Matching a target density within a set of crystals of three elements

Calculations with MACE-MPA-0, performed in MACE for one candidate at a time, are used to find which of 9 crystals of three elements has a density of 5.52 g/cm³ to within 0.10 g/cm³. For all candidates, the mean atomic mass is available in advance, as shown below.

| candidate | structure | mean atomic mass (u) |
|---|---|---|
| YTlS2 | R-3m | 89 |
| Sc5FeSb3 | P6_3/mcm | 72 |
| Ti4AlN5 | C2/m | 29 |
| Si3Ge4Sn | I2_12_12_1 | 62 |
| MgSiN2 | R3m | 20 |
| Ge2SnC3 | Imm2 | 50 |
| Sc3GaN4 | P-6m2 | 33 |
| ZrCdO3 | R3c | 50 |
| Li8SnO6 | R-3 | 18 |

In earlier results for crystals of three elements, the crystals with a higher mean atomic mass mostly also have a higher density. The search makes use of this.

MgSiN2 is calculated first. Its density is 3.01 g/cm³.

Since the result is too low, the search moves to a higher mean atomic mass. The candidate Sc5FeSb3, whose mean atomic mass is 72 u, gives 5.55 g/cm³.

This result matches the target within the tolerance, so the crystal is the one being looked for. The search required two runs.